At which share of S replaced by Se does the formation energy of ZrTiS4 (Cmmm) reach -1.28 eV/atom, within 0.01 eV/atom? We answer this with calculations using MACE-MPA-0 in MACE. For this question, the runs are limited to 0, 25, 50, 75 and 100 %. Other settings cannot be computed here.

For a start, we try 100 %, which gives -1.07 eV/atom. Here is what we know so far: the first run used the end of the range, and its value is too high. The remaining settings all lie on one side of it. Trying 75 % next, we get -1.12 eV/atom. The last step went the right way but not far enough, so we go further, to 50 %. This gives -1.16 eV/atom.

Good direction, but not enough. We try 25 %, further on, which gives -1.23 eV/atom. A linear estimate based on the last two runs points to about 7 %. At 0 %, the nearest available setting, the result is -1.28 eV/atom. This falls within the tolerance, so the search is finished.

Below you will find all of the runs above, listed in the order in which they were done.

```
share replaced (%)	formation energy (eV/atom)
100	-1.07
75	-1.12
50	-1.16
25	-1.23
0	-1.28
```